We want the thickness of a film with (100) faces at which the mean nearest-neighbour distance of TaW2Si6 (C2/m) reaches 2.5655 Å, within 0.0050 Å, and we find it with PBEsol calculations in the unnamed plane-wave code. Here the calculations cover 4, 7.9, 11.9 and 15.8 Å and no other settings.

At 7.9 Å, our first calculation gives 2.5491 Å. That lands below the target. To see which way to go, we run a second time at 15.8 Å and get 2.5783 Å. Since 7.9 Å and 15.8 Å bracket the target, we go to 11.9 Å, between the two, and get 2.5659 Å. We are within the tolerance now, so we can stop. In total it takes three runs.